Using LDA in CP2K 2026.2, we look for the biaxial strain in its plane that brings the minimum direct gap of SnSe (single layer) to 0.82 eV, within 0.01 eV. Only the settings 0, +0.75, +1.5 and +2.25 % are available for runs.

Starting at 0 %, the result is 0.65 eV. The first run used the setting at one end of the range, and its value came out too low. That leaves only the settings on one side, so +0.75 % is tried next. It gives 0.72 eV.

A linear estimate from the last two runs gives about +1.82 %. The nearest setting we can use is +1.5 %, and it yields 0.79 eV. That was a move in the right direction, though not far enough, so we go on to +2.25 %, which gives 0.86 eV. Between the neighbouring settings +1.5 % and +2.25 % the result crosses 0.82 eV, but neither run is within the tolerance, so no available setting will do. The closest result is 0.79 eV, from +1.5 %. A linear estimate places the target at about +1.82 %.